The question is which of 11 crystals of space group P3m1 has a degree of spin polarisation near the Fermi level of 14 %, to within 3 %. The degree of spin polarisation near the Fermi level is calculated for one candidate at a time with r2SCAN in the unnamed plane-wave code. The mean atomic mass is available for all the candidates, as follows.

| candidate | mean atomic mass (u) |
|---|---|
| VAlAsN | 42 |
| Ni2AgIr3 | 134 |
| Ni2CuIr3 | 126 |
| TiCrSiC3 | 27 |
| Zr2TiMoN4 | 48 |
| MgCd2CoO4 | 47 |
| TaCrMoC3 | 61 |
| V2CoNi2Si4 | 43 |
| MgVN2 | 26 |
| CoRu | 80 |
| MgCd2NiO4 | 46 |

Previous results suggest that, for crystals of space group P3m1, the degree of spin polarisation near the Fermi level is mostly lower where the mean atomic mass is higher. Candidates are picked with this in mind. First up is Ni2CuIr3, which gives 10 %. Too low. Moving to a lower mean atomic mass, we try CoRu (80 u), which gives 12 %. This crystal meets the target of 14 %, so no further candidates need checking.